Searching crystals that contain gallium for a target band gap

Which of 11 crystals that contain gallium has a band gap of 1.06 eV, within 0.10 eV? This is found by calculations with rVV10 in VASP 6.6.1, one candidate at a time. Values of volume per atom from earlier calculations are available for all candidates. They are shown here.

| candidate | structure | volume per atom (Å³) |
|---|---|---|
| Al2GaInO6 | R3 | 10.1 |
| CrGaS2Br2 | Pmm2 | 23.2 |
| AlGaSbN | R3m | 19.7 |
| ScGaGe2Te5 | P3m1 | 29.6 |
| GaBAs2 | P-6m2 | 23.8 |
| V3Ga | Pm-3n | 13.8 |
| GaAl3N4 | P-43m | 11.0 |
| YGaIn2O6 | P-6m2 | 13.7 |
| Ga4GeTe7 | P-3m1 | 28.5 |
| GaB2P3 | Imm2 | 14.5 |
| Sc2GaInO6 | R3 | 11.9 |

For crystals that contain gallium, earlier results indicate that a larger volume per atom mostly goes with a smaller band gap. The candidates are chosen with this in mind.

The search begins with V3Ga. It gives 0.00 eV.

The result is too low. A smaller volume per atom is therefore sought. Al2GaInO6 is chosen (10.1 Å³), and it gives 2.68 eV.

The target is placed at a volume per atom of about 12.3 Å³ by a straight line. The nearest candidate left is Sc2GaInO6, with 11.9 Å³. It gives 2.85 eV.

The result for Sc2GaInO6 moved away from the target. This goes against the rule of thumb. So the volume per atom is not all that counts. The search is continued. Being above the target, this calls for a larger volume per atom. YGaIn2O6, at 13.7 Å³, gives 1.07 eV.

The crystal sought has therefore been found.